Goal: among 13 films that contain germanium, a crystal with an ionisation energy of 5.4 eV (within 0.1 eV). Each candidate was run singly with HSE06 in VASP. Geometry: relaxed with PBE prior to the calculations recorded here.

The band gap of each candidate was already known from earlier calculations:

| candidate | crystal structure | film | band gap (eV) |
|---|---|---|---|
| Ge2Sb2Te5(010) | Cm | 12.2 Å | 0.770 |
| SiGeO4(010) | P2_12_12 | 9.4 Å | 4.917 |
| SiGe3Sn2(010) | Cm | 4.3 Å, H-capped | 2.428 |
| GeSn4Te4Se(11-20) | R3m | 8.8 Å | 1.016 |
| Si3Ge2Sn(100) | Imm2 | 6.1 Å, H-capped | 1.793 |
| GeSnTeSe(11-20) | R3m | 6.3 Å | 0.914 |
| Ge2PbTe3(11-20) | – | 13 Å, Pb at the surface | 0.862 |
| Si3GeSn2(100) | Imm2 | 6.2 Å, H-capped | 1.590 |
| SiGe2Sn(100) | C2/m | 20.5 Å, H-capped | 0.677 |
| SiGeSn(010) | Cm | 8.4 Å, H-capped | 1.768 |
| Si4GeSn(010) | Imm2 | 6.1 Å, H-capped | 1.804 |
| Si2GeSn(11-20) | P3m1 | 6.2 Å, H-capped | 2.674 |
| CdGe2Te3(11-20) | – | 13 Å, Cd at the surface | 0.940 |

Previous results for films that contain germanium had shown that the ionisation energy was mostly higher where the band gap was larger. This was used to pick candidates. Run 1 was on SiGeO4(010). The ionisation energy came to 8.7 eV. Since the value was too high, the next candidate needed a smaller band gap. Si3GeSn2(100), at 1.590 eV, was run and gave 5.0 eV. Linear estimate from the last two results: target at a band gap of about 1.950 eV. Closest remaining candidate was Si4GeSn(010) (1.804 eV). Result: 5.0 eV. The last result was below the target. Next was SiGe3Sn2(010), chosen for its larger band gap of 2.428 eV, and it gave 5.4 eV. The value fell within the tolerance, so the search ended with this crystal.